## Biaxial strain in the (0001) plane required for a target minimum direct gap of Ga3AlN4 (P3m1)

At which biaxial strain in the (0001) plane does the minimum direct gap of Ga3AlN4 (P3m1) reach 2.55 eV, within 0.01 eV? Calculations with PBEsol in SIESTA 5.4.2 answer this. Structures had been relaxed with LDA before these calculations. The accessible settings are limited to -0.5, 0, +0.5 and +1 %.

The first run, at 0 %, gives 2.57 eV.

The result exceeds the target, and one run cannot show the way, so a run at -0.5 % follows. It yields 2.59 eV.

A straight line through the last two runs reaches the target at about +0.50 %. The nearest available setting, +0.5 %, gives 2.55 eV.

The target 2.55 eV is met within the tolerance, which ends the search after three runs.